Using SIESTA with LDA, we search for the thickness of a film with (110) faces at which the electron affinity of Sr2SeS (P4/mmm) equals 1.72 eV within 0.01 eV. The geometries come from an earlier relaxation with r2SCAN. Calculations are possible at 6.2, 9.3, 12.4 and 15.5 Å, but not at any setting in between.

At 15.5 Å, the first calculation gives 1.93 eV. At the extreme setting the value is too high. With no setting further out to try, the search has to continue on the opposite side, and 9.3 Å is the next candidate. Its result is 1.81 eV. The last step went in the right direction but not far enough, so the next run is at 6.2 Å. It gives 1.72 eV. This result is close enough to the target, so no further runs are needed.